For LaHS (P4/nmm), which thickness of a film with (100) faces gives a band gap of 0.8 eV? Within 0.1 eV is close enough. Calculations with PBE in the unnamed plane-wave code will tell. The available settings are 4.1, 8.1, 12.2 and 16.3 Å. No others can be run.

At 16.3 Å, the starting point, the value is 0.5 eV. The first setting was the outermost one available. Its value was too low. So the remaining choices all lie on one side. We try 8.1 Å next and obtain 1.3 eV. Somewhere between 8.1 Å and 16.3 Å the target is reached. The next run, at 12.2 Å, gives 0.8 eV. This meets the target of 0.8 eV. We stop here.